Calculations with PBE in VASP 6.6.1 are used to determine the share of As replaced by P at which AlGaSbAs (P3m1) has a density of 4.43 g/cm³, within 0.02 g/cm³. Because the runs were restricted to 0, 33.3, 66.7 and 100 %, intermediate settings are not considered here.

A first calculation is made at 0 % and gives 4.57 g/cm³.

Because the opening run at the extreme end of the range already produced a value above the target, the search could move in one direction only. At 33.3 % the result was 4.43 g/cm³.

With this value inside the tolerance, no further runs are needed.